This search examines 10 crystals that contain boron for an effective electron mass of 0.567 mₑ, with a tolerance of 0.030 mₑ. Each candidate is calculated individually with LDA, using CP2K. The crystal structures used in these calculations had previously been relaxed with rev-vdW-DF2. For each candidate, the minimum direct gap is available from earlier calculations. The values are as follows.

```
candidate  structure  minimum direct gap (eV)
Al3B5P8         Pmm2                      1.0
Y2GaBN4         Pmm2                      0.4
ScAlB2N4        P3m1                      1.3
B2SbN3         P-3m1                      1.8
AlGa2B3N6         R3                      2.1
Al3B5As8        Pmm2                      0.9
GaB5P2N4          Cm                      1.5
Al2GaBN4        P3m1                      1.7
In3B5N8         Pmm2                      0.4
InBN2           Pmmn                      0.6
```

Earlier results for crystals that contain boron show that those with a larger minimum direct gap mostly have a larger effective electron mass. This guides the choice of candidates.

For Al3B5P8, the first candidate, the effective electron mass comes out as 0.278 mₑ.

As the result falls short of the target, the next candidate should have a larger minimum direct gap. Al2GaBN4, at 1.7 eV, is chosen and yields 0.934 mₑ.

Drawing a straight line through the two most recent results, one expects the target at a minimum direct gap of roughly 1.3 eV. Among those left, ScAlB2N4 (1.3 eV) is nearest, and its result is 0.464 mₑ.

According to a linear estimate based on the last two results, the target corresponds to a minimum direct gap of about 1.4 eV. GaB5P2N4, at 1.5 eV, is the closest candidate remaining and gives 0.884 mₑ.

The screening stops here without a result. Taken together, the computed values and the selection rule indicate a minimum direct gap between 1.3 eV and 1.5 eV for the wanted crystal, and none of the candidates still untried lies in that range. The value closest to the target of 0.567 mₑ was 0.464 mₑ, obtained for ScAlB2N4.